A search for band gap among crystals of three elements

Here we search 10 crystals of three elements for a band gap of 2.09 eV, to within 0.20 eV. Each candidate is calculated in turn with HSE06@PBE, using GPAW 26.7.0. The structures used here had been relaxed beforehand with a different method, r2SCAN. Here is the mean atomic mass of every candidate, which is known beforehand.

```
candidate	structure	mean atomic mass (u)
HfSiO4	I4_1md	45.1
KAgCl2	P-3m1	54.5
LuAgO2	R-3m	78.7
Ga4N3F3	Cm	37.8
Na3SbO4	I-43m	31.8
SnSiO4	Pmn2_1	35.1
AlGa2Sb3	Pm	88.6
Ge5Te4S	Cm	90.6
AlPO4	P6_422	20.3
Al2BAs3	P3m1	48.3
```

For crystals of three elements, earlier data suggest the mean atomic mass and the band gap mostly move in opposite directions: a higher mean atomic mass usually means a smaller band gap. This steers the search. First up is KAgCl2, which gives 4.15 eV. That is too high, so a crystal with a higher mean atomic mass is next: LuAgO2, whose mean atomic mass is 78.7 u. It gives 3.51 eV. Above target. Next is Ge5Te4S, chosen for its higher mean atomic mass (90.6 u), and it gives 0.76 eV. By a straight line through the two latest points, the target corresponds to a mean atomic mass of about 84.8 u. We pick AlGa2Sb3, at 88.6 u, and get 0.94 eV. The results so far, together with the search rule, narrow the wanted mean atomic mass to between 78.7 u and 88.6 u. Unfortunately, no candidate left to try falls there, so the search ends here. The closest value we saw was 0.94 eV, for AlGa2Sb3.